## Search over strain along [0001] under uniaxial stress for the uniaxial stress of Ti3V2Ge3 (P6_3/mcm)

Task: find the strain along [0001] under uniaxial stress at which the uniaxial stress of Ti3V2Ge3 (P6_3/mcm) reaches 5.227 GPa, within 0.500 GPa. Calculations with r2SCAN in VASP 6.6.1. Runs are available only at -1.6, -0.8, +0.8 and +1.6 %.

Initial setting +0.8 %, result 2.663 GPa. Value so far is too low. Since more stretching needs more tensile stress, the next setting is +1.6 %, which gives 5.167 GPa. The result is close enough to 5.227 GPa. Search ends.